We search for the biaxial strain in the (100) plane at which the mean nearest-neighbour distance of In2AsP (I-42d) reaches 2.608 Å within 0.001 Å, computing each run with GFN1-xTB in tblite. The setup permits runs at 0, +0.8, +1.6 and +2.4 %. No intermediate or further settings enter the calculation.

At 0 %, the first calculation yields 2.593 Å.

The current value is too low. Since stretching a crystal usually moves its atoms apart, the search moves to +0.8 %, which gives 2.598 Å.

The last two runs define a line that meets the target at roughly +2.40 %. We take the nearest setting, +2.4 %, and get 2.608 Å.

At +2.4 % the value is 2.608 Å, close enough to 2.608 Å. The search takes three runs.